Goal: find the pressure at which GaAlSb2 (P-4m2) has a band gap of 0.484 eV (±0.010 eV). All runs used PBEsol in FLEUR. Runs are only available at 0, 2, 4 and 6 GPa.

At 0 GPa the result is 0.405 eV.

The value from the first run, at the edge of the available settings, is too low. That leaves one direction only, and 2 GPa gives 0.479 eV. Close enough to 0.484 eV, so that ends the search after two runs.